## Finding the share of P replaced by As that gives TaNbP2 (Cm) a chosen formation energy

At which share of P replaced by As does the formation energy of TaNbP2 (Cm) reach −0.760 eV/atom, within 0.020 eV/atom? Calculations with r2SCAN in VASP answer this. Only the settings 0, 16.7, 50, 83.3 and 100 % are available for runs.

The search starts at 100 %, with a result of −0.714 eV/atom. The search began at the edge of the available settings, where the result came out too high. This leaves one direction open, and the run with 50 % gives −0.876 eV/atom.

A straight line through the last two runs reaches the target at about 86 %. The nearest available setting is 83.3 %, which gives −0.766 eV/atom. The target, −0.760 eV/atom, is reached within the tolerance, so the search ends.